**Finding the share of Rh replaced by Al at which CuRhO2 (R-3m) reaches a target mean nearest-neighbour distance**

We search for the share of Rh replaced by Al at which the mean nearest-neighbour distance of CuRhO2 (R-3m) equals 1.874 Å within 0.001 Å, using PBEsol in VASP. Runs can only be done at 0, 33.3, 66.7 and 100 %. Nothing in between is available.

The first run, at 100 %, gives 1.869 Å. Run 1 was at an end of the available range. The value was too low. The search continues on the one remaining side. Setting 66.7 % gives 1.871 Å. The value moved toward the target without reaching it. Going further, to 33.3 %, gives 1.874 Å. The target of 1.874 Å is met within the tolerance, and the search finishes after three runs.